# Strain along [110] under uniaxial stress and the transverse strain of CeO2 (fluorite)

We seek the strain along [110] under uniaxial stress at which CeO2 (fluorite) has a transverse strain of -0.306 %, within 0.070 %. The answer comes from PBE+D3(BJ) calculations in CP2K 2026.2. Only the settings -2, -1, +1 and +2 % are available for runs.

First, a run at -2 %. It gives 0.733 %. The value so far is too high. It is known that a crystal that is stretched in one direction usually shrinks across it. The next run therefore used -1 % and gave 0.359 %.

The last two runs suggest, on a straight line, about +0.8 %. So the next run is at +1 %, the nearest setting. It gives -0.344 %. This is close enough to the target of -0.306 %. The search stops here.